### The volume per atom of Zn6SeS5 (P3m1) as a function of biaxial strain in the (0001) plane, and where it meets the target

The question is at which biaxial strain in the (0001) plane the volume per atom of Zn6SeS5 (P3m1) reaches 20.78 Å³, to within 0.04 Å³. We answer it by calculation with PET-OMat-S in UPET 0.3.1. We should keep in mind that runs can only be made at the following settings: -1.5, -0.75, 0, +0.75 and +1.5 %.

At +0.75 %, the starting point, the result is 20.97 Å³. The value so far is too high. Since stretching a crystal usually gives it more volume, the next setting should lie on the side this indicates, and so we take -0.75 %, which gives 20.53 Å³. From a linear estimate based on the last two runs, the target should lie near +0.10 %. The run at 0 %, as close as the settings allow, gives 20.75 Å³. That meets the tolerance, and we can stop after three runs.

For reference, all of these runs are collected here in the order they were carried out.

\begin{tabular}{lr}
\hline
strain (\%) & volume per atom (Å³) \\
\hline
0.75 & 20.97 \\
-0.75 & 20.53 \\
0 & 20.75 \\
\hline
\end{tabular}